We ask what pressure brings the Debye temperature of SrS (rock salt) to 351 K, allowing a deviation of 1 K. The answer is sought through calculations with PBEsol in VASP. Only the settings 0, 1, 2, 3 and 4 GPa are open to calculation, which means that the value in question has to be located within this fixed set.

We begin at 0 GPa, where the calculation gives 337 K. Since the first run used a boundary setting and fell short of the target, there was no choice about the direction in which to proceed. The following run, with 2 GPa, gave 347 K.

Drawing a straight line through the last two points, one expects the target near 2.8 GPa. The run at 3 GPa, the nearest setting to this, yields 351 K. That is close enough to 351 K, so no further run is needed.